**Finding the shear strain between [010] and [001] that gives Si3SnO8 (Cmmm) a set mean nearest-neighbour distance**

The task was to find the shear strain between [010] and [001] that brought the mean nearest-neighbour distance of Si3SnO8 (Cmmm) to 1.7941 Å, within 0.0005 Å. Calculations were done with rigid-ion Morse in LAMMPS 22 Jul 2025. The available runs covered 0, +1.12, +2.25 and +3.38 % and no other settings.

At 0 %, the first result was 1.8301 Å.

With the first run at one end of the range and its value too high, the remaining settings all lay on one side. We ran +1.12 % next and obtained 1.8224 Å.

The change was in the right direction but too small, so we went on to +2.25 %, which gave 1.7954 Å.

The previous step fell short, so +3.38 %, further along, came next. It gave 1.7941 Å.

It was within the tolerance, so the search stopped there.